The task is to find the biaxial strain in the (001) plane at which YTaO4 (P2/c) has a density of 8.029 g/cm³, within 0.010 g/cm³. For this, calculations are made with LDA in SIESTA. Calculations can be run only at the following settings: -2.25, -1.5, -0.75 and 0 %.

The first run is made at 0 %, and a value of 7.874 g/cm³ is obtained. So far the result is too low. It is known that stretching a crystal usually lowers its density. Accordingly, -0.75 % is tried next, and 7.952 g/cm³ is obtained.

A linear estimate from the last two runs puts the target at about -1.49 %. Since the nearest setting that can be used is -1.5 %, the next run is made there. It gives 8.030 g/cm³. The difference from the target, 8.029 g/cm³, is now within the tolerance, so the search can be ended.